Choice of biaxial strain in the plane normal to [001] to reach a specified volume per atom for KTaO3 (cubic perovskite)

The question addressed here is which biaxial strain in the plane normal to [001] gives KTaO3 (cubic perovskite) a volume per atom of 12.35 Å³, to within 0.04 Å³. Runs are carried out with r2SCAN in the unnamed plane-wave code. It should be borne in mind that the workflow permits runs at -1.65, -1.16, -0.97, 0 and +3.15 % alone.

Starting at -0.97 % yields 12.50 Å³. It is known that stretching a crystal usually gives it more volume. With the present value too high, the search therefore moves to -1.65 %, which returns 12.37 Å³. This falls within tolerance, so the search is complete after two runs.